Task: among 13 crystals that contain gallium, find one with a maximum zone-centre phonon frequency without LO shift of 338 cm⁻¹, within 20 cm⁻¹. Each candidate is calculated in turn with SevenNet-l3i5+D3(BJ) in SevenNet.

We already have the bulk modulus of each candidate from earlier calculations. They are listed below.

| candidate | structure | bulk modulus (GPa) |
|---|---|---|
| GaInS3 | R3c | 69.8 |
| GaIn4BN6 | P3 | 148.2 |
| LuAlGa2S6 | R3 | 87.1 |
| Mg2Ga2O5 | P2_1/m | 105.9 |
| GaIn5Se5S | P3m1 | 29.7 |
| ScAlGa2O6 | R3 | 199.8 |
| Ga3In4As7 | R3m | 57.4 |
| GaIn4Sb5 | I-4 | 41.9 |
| Ga4Se3S | Pm | 34.0 |
| Ga4Se3S | P3m1 | 35.8 |
| GaInSe2 | Pm | 29.4 |
| AlGaIn6N8 | Pm | 140.5 |
| Ga6SeS5 | Cm | 38.5 |

The rule for crystals that contain gallium is simple. A higher bulk modulus mostly comes with a higher maximum zone-centre phonon frequency without LO shift. So bulk modulus guides the search. Mg2Ga2O5 is calculated first. Its maximum zone-centre phonon frequency without LO shift is 767 cm⁻¹. The result is above the target. We pick a crystal with a lower bulk modulus. This is GaInSe2, at 29.4 GPa. It gives 261 cm⁻¹. The last two results give a straight line. The target lies at a bulk modulus of about 41.0 GPa. Of the candidates left, GaIn4Sb5 is closest (41.9 GPa). It gives 195 cm⁻¹. GaIn4Sb5 went the wrong way, against the rule of thumb. The bulk modulus alone does not decide the result. We continue. A crystal with a higher bulk modulus was required, since the result was too low. For GaInS3, with 69.8 GPa, the calculation yielded 342 cm⁻¹. This crystal fits. The search stops here.